Reaching a target density in NbMnN (I4_1md) by varying the biaxial strain in the (001) plane

To find the biaxial strain in the (001) plane at which NbMnN (I4_1md) has a density of 7.91 g/cm³, within 0.01 g/cm³, a series of PBEsol calculations was run in VASP. Only the settings -1, 0, +1 and +2 % were available for the runs.

The search begins at 0 %, with a result of 7.89 g/cm³.

At this point the result is too low. It is known that stretching a crystal usually lowers its density. This points the search toward -1 %, where the value is 7.95 g/cm³. Both neighbouring settings, -1 % and 0 %, miss the tolerance, although the target of 7.91 g/cm³ lies between their results. The search therefore reports 0 % as the closest, with 7.89 g/cm³. Interpolating linearly between the two results gives an estimate of about -0.3 %.